# Searching over the pressure for a target lattice parameter a in Ge2TeS (P4/mmm)

At what pressure does the lattice parameter a of Ge2TeS (P4/mmm) reach 4.07 Å, to within 0.01 Å? We answer this with calculations using rVV10 in VASP 6.6.1. Calculations can only be run at the following settings: 0, 1.5, 3 and 6 GPa.

The first run, at 0 GPa, gives 4.14 Å.

The value so far is too high. Since pressure usually shortens the lattice parameters, the next setting should be 3 GPa, which gives 4.07 Å.

As this falls within the tolerance, we stop the search, having made two runs in total.